Which biaxial strain in the (001) plane gives Au8SO3 (P-42m) a minimum direct gap of 0.413 eV, to within 0.002 eV? Runs with LDA in GPAW settle the question. Before these calculations, another method, PBEsol, relaxed the structures. For this task, you pick your runs from -1.6, -0.8, 0, +0.8 and +1.6 % and from nothing else.

You start at 0 % and obtain 0.382 eV. That is too low, and one run does not show which way to go, so the second run uses +1.6 %. It gives 0.412 eV. The value is within the tolerance, and the search ends after two runs.